Using PBE+D3(BJ) in VASP, we calculate the defect formation energy of 9 point defects in crystals that contain antimony one by one until a value of 2.412 eV, within 0.200 eV, is found. As a starting point, earlier calculations supply the outward shift of the neighbours of each candidate, summarised below.

| candidate | crystal structure | defect | mean outward shift of neighbours (Å) |
|---|---|---|---|
| BiSb3Te6 | Cm | Bi-on-Sb antisite (site 3 of 3), cell of 30 atoms | 0.1 |
| BiSb3Te5S | Cm | Te vacancy (site 1 of 5), cell of 29 atoms | -0.2 |
| SbSBr | Pnma | Br vacancy, cell of 23 atoms | -0.1 |
| Bi3SbTe5S | Pm | Bi vacancy (site 2 of 3), cell of 29 atoms | -0.1 |
| SbSI | Pnma | Sb vacancy, cell of 23 atoms | 0.0 |
| BiSb3Te4Se2 | R3m | Bi-on-Sb antisite (site 2 of 3), cell of 30 atoms | 0.1 |
| SbPO4 | P2_1/m | O vacancy (site 3 of 3), cell of 23 atoms | -0.3 |
| Bi2Sb2Te3Se3 | C2/m | Bi-on-Sb antisite, cell of 30 atoms | 0.1 |
| BiSbSe2 | P3m1 | Se vacancy (site 4 of 6), cell of 35 atoms | -0.2 |

For point defects in crystals that contain antimony, earlier results indicate that the defect formation energy is mostly lower where the outward shift of the neighbours is larger. The choice of candidates follows this trend. For the Bi-on-Sb antisite in BiSb3Te4Se2, the first candidate, the calculation yields -0.267 eV. We are below the target, so a crystal with a smaller outward shift of the neighbours comes next. For the Br vacancy in SbSBr, with -0.1 Å, the value is 2.491 eV. With this value inside the tolerance, the search is complete after two runs, and this crystal is the one sought.